# Search over strain along a shortest lattice vector under uniaxial stress for a target maximum zone-centre phonon frequency without LO shift of SnS2 (single layer)

Target: maximum zone-centre phonon frequency without LO shift of SnS2 (single layer) equal to 311.2 cm⁻¹, within 0.4 cm⁻¹. The strain along a shortest lattice vector under uniaxial stress needed is found from MACE-MPA-0 calculations in MACE. Only the settings 0, +1, +2 and +4 % are available for calculation.

The search begins at 0 %, which gives 319.1 cm⁻¹. With the first value too high and the first setting already at the edge of the range, all remaining candidates lie on one side. The run at +2 % followed, giving 314.6 cm⁻¹. The linear estimate is about +3.5 %. Nearest setting: +4 %. Result: 311.1 cm⁻¹. This is within the tolerance, and the search ends.